The aim was a strain normal to the plane of -1.0 % for Sc2AlInO6 (R3), within 0.2 %, by adjusting the biaxial strain in the (0001) plane. All runs were PBEsol calculations in VASP 6.6.1. Bear in mind that the only settings available for runs are -2, -1, +1 and +2 %.

At -2 %, the starting point, the result was 1.9 %.

So far the value had come out too high. As a crystal that is stretched in a plane usually gets thinner across it, the sensible next step was -1 %, and that run gave 0.9 %.

Drawing a straight line through the last two results gives about +0.9 % for the target. The closest setting I could use was +1 %, and there the result was -0.9 %.

That falls within the tolerance, so no further runs were needed.